**Searching films with (001) faces for a chosen electron affinity**

We ask which of 13 films with (001) faces has an electron affinity of 3.4 eV, within 0.2 eV. The electron affinity is calculated with PBEsol in VASP 6.6.1, one candidate at a time.

Each candidate's band gap is known from earlier calculations. These values are shown below.

| candidate | crystal structure | film | band gap (eV) |
|---|---|---|---|
| SrZnO2(001) | Pnma | 11.3 Å | 1.9 |
| LiScO2(001) | P4_12_12 | 9.9 Å | 3.5 |
| Li2Cu4S3(001) | – | 8 Å, Li at the surface | 0.5 |
| HfTiTeO3(001) | – | 7 Å, Te at the surface | 0.5 |
| NaH(001) | rock salt | 12.0 Å | 3.3 |
| LaTaO4(001) | C2/m | 14.2 Å | 3.5 |
| Ta3In3Se4O8(001) | – | 8 Å, Se at the surface | 0.3 |
| Hf2Sn3O10(001) | – | 8 Å, Hf at the surface | 1.7 |
| Zr5Si5S4O16(001) | – | 13 Å, S at the surface | 1.3 |
| BaTeO3(001) | P2_1/m | 6.8 Å | 3.7 |
| CsCNO(001) | Pnma | 11.2 Å | 4.5 |
| PtI2(001) | P2_1/c | 13.6 Å | 0.6 |
| ScInO3(001) | C2/m | 6.6 Å | 2.7 |

The choice of candidates is guided by earlier results for films with (001) faces, in which a larger band gap usually came with a smaller electron affinity. We begin with NaH(001), for which the calculation gives 0.9 eV. Since the value is too low, we move to a crystal with a smaller band gap, namely Zr5Si5S4O16(001) at 1.3 eV. Its result is 4.6 eV. A straight line through the last two results puts the target at a band gap of about 1.9 eV. Among the remaining candidates, SrZnO2(001) comes nearest, at 1.9 eV, and it gives 3.5 eV. The search thus ends with this crystal, which matches the target of 3.4 eV within the tolerance. In total it took three runs.